Which of 11 crystals that contain germanium has a mean nearest-neighbour distance of 2.5731 Å, within 0.0300 Å? The mean nearest-neighbour distance is calculated with PBEsol in VASP 6.6.1, one candidate at a time. The mean atomic mass is already known for each candidate and is listed below.

```
candidate	structure	mean atomic mass (u)
Mo4SiGe7	Pm	76.7
Si7Ge9	Cm	53.1
YAuGe	P6_3mc	119.5
Os6GeAs	R-3m	161.1
GeSnO4	Pnc2	42.6
GeO2	rutile	34.9
Ni7PtSi6Ge2	Pm	57.5
Hf2TiGeO8	Cm	50.5
VMo3Si4Ge4	Imm2	61.8
Be2GeSnP4	I-4	41.7
HfGeN2	P4/mmm	69.8
```

Among crystals that contain germanium, a higher mean atomic mass has in earlier results mostly gone with a larger mean nearest-neighbour distance. The search makes use of this.

Starting with Si7Ge9, the result is 2.3931 Å. The value lies below the target. The next candidate has a higher mean atomic mass: Mo4SiGe7, at 76.7 u, which gives 2.5670 Å. The crystal therefore meets the requirement, and the search stops after two runs.